For HfTi3O8 (C2/m), the biaxial strain in the (001) plane is sought at which the band gap equals 1.788 eV to within 0.006 eV. The calculations use LDA in FLEUR MaX-R8.1. Structural relaxation had been carried out earlier with PBE, not with the method of these calculations. Only the settings 0, +1.2, +2.4 and +3.6 % are available for runs.

The search begins at 0 %, with a result of 1.841 eV. The first value, obtained at the extreme setting, exceeds the target. Only one side is left open, and the next run, with +2.4 %, gives 1.753 eV. A straight line through the last two runs reaches the target at about +1.4 %. The nearest setting available is +1.2 %, which gives 1.786 eV. Since this is within the tolerance, the search is closed, having taken three runs in total.